This search runs through 8 crystals of space group Pmm2 that contain nitrogen, one calculation at a time, until one has a band gap of 0.30 eV, within 0.05 eV. All calculations use rev-vdW-DF2 in Quantum ESPRESSO.

The table below gives the volume per atom for each candidate, taken from earlier calculations.

```
candidate  volume per atom (Å³)
GaBN2                     11.37
In2B2PN3                  15.36
AlB3As2N2                 13.72
InB3As2N2                 14.61
GaB3As2N2                 13.96
B2AsN                     13.71
B2PN                      12.53
B5Sb3N8                   13.36
```

In earlier results for crystals of space group Pmm2 that contain nitrogen, the volume per atom and the band gap have mostly moved in opposite directions, so that a larger volume per atom meant a smaller band gap. The search follows this trend.

1. For B2AsN, tried first, the band gap is 0.60 eV.
2. The last result lies above the target, which calls for a larger volume per atom. The candidate GaB3As2N2, at 13.96 Å³, yields 0.28 eV.

The value now falls within the accepted range around the target, so this is the crystal the search was after.